Target lattice parameter c for AlB3N4 (Imm2): search over pressure

The pressure is sought at which AlB3N4 (Imm2) has a lattice parameter c of 4.685 Å, to within 0.001 Å. The lattice parameter c is calculated with r2SCAN+D3(BJ) using VASP. Calculations are available only at the following settings: 0, 1, 2 and 4 GPa.

Starting at 0 GPa, the calculation returns 4.689 Å. It is known that pressure usually shortens the lattice parameters. As the value was too high, the search moved to 2 GPa, and the result was 4.681 Å.

The linear estimate from the last two runs is about 1.0 GPa. The run is made at 1 GPa, the nearest available setting, and gives 4.685 Å. This meets the target within the tolerance. In total, three runs were needed.